## The density of Al2CoCu (P4/mmm) as a function of the pressure

We look for the pressure that brings the density of Al2CoCu (P4/mmm) to 6.25 g/cm³, with a tolerance of 0.02 g/cm³. The calculations use PET-OMat-S as implemented in UPET 0.3.1. Runs can be carried out at 0, 2.5, 5, 7.5 and 10 GPa but not in between or beyond these settings.

Our first run is at 0 GPa and gives 5.89 g/cm³.
So far the value is too low. Since pressure raises the density, the next run moves to the side that this points to, with 2.5 GPa, and gives 5.99 g/cm³.
From a linear estimate based on the last two runs, the target lies at about 9.0 GPa. Running at 10 GPa, the nearest available setting, yields 6.26 g/cm³.
With the result inside the tolerance around the target of 6.25 g/cm³, the search is complete.